### Setting the bulk modulus of Ge (diamond) by means of share of Ge replaced by Si

The bulk modulus of Ge (diamond) depends on the share of Ge replaced by Si. The aim is a value of 78 GPa, within 1 GPa. The runs use PBEsol in the unnamed code. Calculations are available only at 0, 37.5, 50, 87.5 and 100 %.

A first calculation at 50 % yields 81 GPa. The result is too high. A single run cannot show the direction. The next run is at 100 %, and it gives 94 GPa. The straight line through the last two points gives 38 %. The nearest possible setting is 37.5 %. There the value is 78 GPa. This is within the tolerance. The search ends here.

For reference, the following table gives every run in the order in which it was made.

| share replaced (%) | bulk modulus (GPa) |
|---|---|
| 50 | 81 |
| 100 | 94 |
| 37.5 | 78 |